# Selecting a crystal with a target formation energy from crystals that contain lanthanum

From 10 crystals that contain lanthanum, a crystal with a formation energy of -0.820 eV/atom, within 0.090 eV/atom, was sought. Each candidate was calculated individually with SevenNet-0 in SevenNet.

The table below gives the volume per atom for each candidate, as obtained in previous calculations.

| candidate | structure | volume per atom (Å³) |
|---|---|---|
| LaTiNO2 | Pmma | 12.51 |
| BaLaInO4 | I4mm | 16.43 |
| LaAlO3 | R-3 | 12.74 |
| LaScAl2O6 | R32 | 10.50 |
| LaAuSn | P6_3mc | 26.82 |
| LaCuSn | P6_3/mmc | 25.32 |
| La2TiBiO6 | R3 | 16.22 |
| La2VFeS6 | Fm-3m | 18.64 |
| LaSc2AlO6 | P-3m1 | 13.34 |
| La3Y3Nb2O14 | Pm | 14.44 |

Earlier results for crystals that contain lanthanum had shown a tendency for those with a larger volume per atom to have a higher formation energy as well, and the search made use of this. The initial candidate, La2TiBiO6, gave a formation energy of -2.782 eV/atom. The next candidate, LaAuSn, was chosen for its larger volume per atom of 26.82 Å³, because the previous value was too low. It gave -0.882 eV/atom. The crystal LaAuSn met the target with -0.882 eV/atom, after two runs.